For Sr3NbRu2O9 (Cmmm), the task is to find the biaxial strain in the (001) plane at which the volume per atom comes to 13.21 Å³, give or take 0.03 Å³. The runs were done with MACE-MPA-0 in MACE 0.3.16. One thing to be aware of is that the setting cannot be varied freely. Runs are possible at -2, -1, 0, +1 and +2 % and at no other values.

A first run at 0 % gives 13.04 Å³. The current result is too low, and stretching a crystal usually gives it more volume. Putting those two together, the next setting to try was +1 %. It gave 13.19 Å³. That is close enough to 13.21 Å³, so no further runs were needed.